## Which thickness of a film with (10-10) faces gives AlInCu2O4 (P-3m1) the wanted minimum direct gap

To find the thickness of a film with (10-10) faces at which the minimum direct gap of AlInCu2O4 (P-3m1) is 0.71 eV, within 0.03 eV, I ran a series of calculations with LDA in CP2K. The crystal structures themselves had been relaxed beforehand with PBEsol. Bear in mind that the calculations can be set up at 5.3, 8, 10.6 and 13.3 Å and at no other settings.

My starting point was 8 Å, and the result there was 0.91 eV.
Since the result was too high and one point alone gives no direction, I added a run at 10.6 Å, which came out at 0.79 eV.
That step went the right way but not far enough, so I went further on to 13.3 Å, which gave 0.71 eV.
Since this lies within the tolerance, the search was complete after three runs.